Finding the share of Zn replaced by Mg that gives ZnTe (zinc blende) a set mean nearest-neighbour distance

SevenNet 0.13.0 calculations with SevenNet-l3i5 guide the search. The target is a mean nearest-neighbour distance of 2.726 Å for ZnTe (zinc blende), within 0.007 Å. We vary the share of Zn replaced by Mg. We restrict the search to the settings we can compute, which are 0, 25, 50, 75 and 100 %.

The search starts at 100 %, with a result of 2.822 Å. The first run used a setting at one end of the range and gave a value that is too high. Only settings on one side remain. The next run therefore uses 50 %, which gives 2.725 Å. We are within the tolerance now, and the search stops after two runs. We interpolate between the runs. Exactly 2.726 Å comes at about 50.5 %.